The question is simple to state: what share of Sr replaced by Ba gives NaSrP (P-62m) a density of 3.71 g/cm³, to within 0.03 g/cm³? Calculations with MACE-MPA-0 in MACE 0.3.16 provide the answer. For this question, I am limited to 0, 33.3, 66.7 and 100 %.

I start with a run at 0 % and obtain 3.06 g/cm³. The first run sat at one end of the available settings and fell short. That leaves me settings on one side only. The next is 33.3 %, and it gives 3.29 g/cm³. From the last two runs, a straight line suggests about 94 %. I take 100 %, the nearest available setting, which gives 3.70 g/cm³. I have reached the target of 3.71 g/cm³: 100 % gives 3.70 g/cm³, and the search needed three runs.